Which of 14 crystals of three elements has a maximum zone-centre phonon frequency without LO shift of 618.9 cm⁻¹, within 20.0 cm⁻¹? The maximum zone-centre phonon frequency without LO shift is calculated for one candidate at a time, with PET-OMAD-S in UPET. The table lists the bulk modulus of each candidate, taken from earlier calculations.

<table>
<tr><th>candidate</th><th>bulk modulus (GPa)</th></tr>
<tr><td>VSiGe (I4mm)</td><td>158.11</td></tr>
<tr><td>ZrHfSi4 (F222)</td><td>125.04</td></tr>
<tr><td>KCuP (P6_3/mmc)</td><td>45.43</td></tr>
<tr><td>ZnCd6S7 (Cm)</td><td>61.41</td></tr>
<tr><td>Ga3AsN2 (I-4m2)</td><td>123.10</td></tr>
<tr><td>In4AsP3 (P-43m)</td><td>61.87</td></tr>
<tr><td>Sn2CS (P6_3/mmc)</td><td>91.43</td></tr>
<tr><td>Ta3Nb2C5 (C2/m)</td><td>294.55</td></tr>
<tr><td>WMo5N6 (P-3m1)</td><td>349.04</td></tr>
<tr><td>Al4CuRh (P4/mmm)</td><td>111.11</td></tr>
<tr><td>SrWS4 (I4_1/a)</td><td>37.40</td></tr>
<tr><td>TaNbC2 (R-3m)</td><td>289.83</td></tr>
<tr><td>Na3LiCl4 (P-43m)</td><td>18.86</td></tr>
<tr><td>Na4MgCu (I422)</td><td>15.34</td></tr>
</table>

Earlier results indicate that, for crystals of three elements, the maximum zone-centre phonon frequency without LO shift is mostly higher where the bulk modulus is higher. The choice of candidates follows this pattern.

We start with VSiGe, which gives 339.4 cm⁻¹.

The value falls short of the target, so the next choice is WMo5N6, whose bulk modulus is higher at 349.04 GPa. Its result is 631.3 cm⁻¹.

The result is close enough to 618.9 cm⁻¹, so this crystal is the one the search was looking for.